This section determines, by PBEsol calculations in GPAW, the biaxial strain in the (001) plane that brings the minimum direct gap of Zr2HfTiO8 (I-4) to 3.284 eV with a tolerance of 0.020 eV. It should be borne in mind that the workflow permits runs at 0, +1, +2 and +3 % alone.

At 0 %, the starting point, the result is 3.503 eV. Next is +1 %, which gives 3.428 eV. It was chosen because the first run, at an extreme of the range, gave a value above the target, so only one side of the range was left to search. Fitting a straight line to the last two results puts the target at roughly +2.9 %. The closest setting that can be used is +3 %, and it gives 3.242 eV. The runs at +1 % and +3 % now bracket the target. A run at the intermediate setting +2 % gives 3.341 eV. Between the adjacent settings +2 % and +3 % the result crosses 3.284 eV, but neither result is within tolerance, so no available setting qualifies. The closest is +3 % (3.242 eV). Interpolating linearly between them gives an estimate of about +2.6 %.